The aim is to locate the thickness of a film with (001) faces for which YN (rock salt) has a minimum direct gap of 0.30 eV, accurate to 0.01 eV, and GPAW 26.7.0 calculations at the PBE level serve this purpose. It should be kept in mind that the available settings are limited to 7.4, 9.8, 12.3 and 14.7 Å.

Starting at 7.4 Å, one obtains 0.37 eV.

A value that is too high at the very end of the range leaves only the settings on one side to be tried, and the search accordingly moved to 12.3 Å, where the result was 0.24 eV.

The target lies between the results at 7.4 Å and 12.3 Å, so the next run is made at 9.8 Å, in between, and gives 0.30 eV.

This lies within the tolerance, and the search ended there.